### Finding the biaxial strain in the (0001) plane at which MgCdS2 (R-3m) reaches a given density

MgCdS2 (R-3m): which biaxial strain in the (0001) plane gives a density of 4.33 g/cm³, to within 0.01 g/cm³? Calculations with PET-OMat-S in UPET 0.3.1 should answer this. Only -1.5, -0.75, 0, +0.75 and +1.5 % can be run, and nothing else is available.

First run at 0 %: 4.29 g/cm³. The result is too low, and stretching a crystal usually lowers its density. Moved to -0.75 % accordingly, which gives 4.33 g/cm³. That meets the target of 4.33 g/cm³ within tolerance. No further runs needed.